### Minimum direct gap of GaN (wurtzite) as a function of biaxial strain in the (11-20) plane

Target: minimum direct gap of GaN (wurtzite) equal to 1.293 eV (tolerance 0.030 eV). Varied: biaxial strain in the (11-20) plane. Method: PBEsol, GPAW. The calculations use structures previously relaxed with PBE. Runs exist for -1.2, 0, +1.2 and +2.4 % only. Other settings are not covered.

The search starts at 0 %, which gives 1.709 eV. The value is above the target, and the direction of change is not yet known. A second run at +1.2 % gives 1.504 eV. From the last two points, a straight line predicts the target at about +2.4 %. Running at +2.4 %, the nearest available value, gives 1.291 eV. This value meets the target within the tolerance, and the search is finished after three runs.

All runs, in chronological order:

```json
[
  {"strain (%)": 0, "minimum direct gap (eV)": 1.709},
  {"strain (%)": 1.2, "minimum direct gap (eV)": 1.504},
  {"strain (%)": 2.4, "minimum direct gap (eV)": 1.291}
]
```